# Tuning the lattice parameter b of CrSBr (single layer) by share of S replaced by O

Which share of S replaced by O gives CrSBr (single layer) a lattice parameter b of 4.445 Å, within 0.020 Å? Runs with PBEsol in GPAW settle it. Runs are possible only at the following settings: 0, 25, 50, 75 and 100 %.

A run at 25 % yields 4.498 Å.

Too high. One point gives no direction, so the next run is at 0 %, with 4.666 Å.

The last step moved away from the target, so the search turns to 75 % on the other side. It gives 4.070 Å.

The target sits between the runs at 25 % and 75 %, so the next run is at 50 %, with 4.408 Å.

The search ends without a match. The target of 4.445 Å falls between the results for 25 % and 50 %, which are adjacent settings, and both miss the tolerance. 50 % comes closest at 4.408 Å. Linear interpolation puts the target near 40 %.